For GaSb (zinc blende), we searched for the share of Sb replaced by As yielding a mean nearest-neighbour distance of 2.4879 Å within 0.0100 Å, with each run calculated at the PET-OMat-S level in UPET. Runs can be carried out only at 0, 25, 50, 75 and 100 %, with no intermediate settings.

The first run, at 75 %, gives 2.5311 Å. With the value above the target and only one point available, we added a run at 100 %, which yields 2.4922 Å. Since this is within the tolerance, the search is complete after two runs.